## Choosing the pressure for a target density in Pd (fcc)

Our goal here: a density of 12.39 g/cm³ for Pd (fcc), within 0.06 g/cm³, by choosing the right pressure. All runs are done with PBEsol in the unnamed code. You can pick from -2, -1, 0, 0.9, 2.1, 4.5, 9, 15, 22.5 and 30 GPa, and no other settings are possible for the runs.

Our starting point is 0 GPa, with a result of 12.14 g/cm³. It helps to remember that pressure raises the density. Our value is too low, so 2.1 GPa is the next setting on the right side, and it gives 12.26 g/cm³. A linear estimate from the last two runs points to about 4.38 GPa. We take 4.5 GPa, the closest available setting, and get 12.40 g/cm³. This is within the tolerance of the target, so the search stops here.